Search over pressure for a target density of La2H2C (I-4m2)

Runs with PBEsol in SIESTA were carried out on La2H2C (I-4m2) to find the pressure that gives a density of 3.99 g/cm³, within 0.05 g/cm³. Only the settings 0, 2, 4, 6 and 8 GPa are available for the runs.

A first run was made at 0 GPa, giving 3.86 g/cm³. The value obtained so far is too low. Since pressure raises the density, the next run is made with 4 GPa, which gives 4.34 g/cm³. The linear estimate based on the last two runs is about 1.1 GPa. Since 2 GPa is the nearest available setting, it was chosen, giving 4.10 g/cm³. With 2 GPa, the closest result of 4.10 g/cm³ is obtained, but it is not within the tolerance. The target of 3.99 g/cm³ is enclosed by the results for the neighbouring settings 0 GPa and 2 GPa. If a straight line is drawn between these two results, the target is reached at about 1.1 GPa.

The table below lists every run described above, in chronological order.

| pressure (GPa) | density (g/cm³) |
|---|---|
| 0 | 3.86 |
| 4 | 4.34 |
| 2 | 4.10 |